The task was to set the strain along [0001] under uniaxial stress so that HfB2 (P6/mmm) had a transverse strain of 0.613 %, within 0.060 %. Calculations with PBEsol in GPAW answered it. We could run the calculations at -3, -1.5, +1.5 and +3 % and at no other settings.

We started at +3 %. The result was -0.538 %. We had a value that was too low. The physics was clear: a crystal that is stretched in one direction usually shrinks across it. So -1.5 % came next. Its result was 0.305 %. From the last two runs, a straight line gave about -3.1 %. We took -3 %, the closest available. It gave 0.639 %. The target was 0.613 %, and this result fell within the tolerance. The search ended.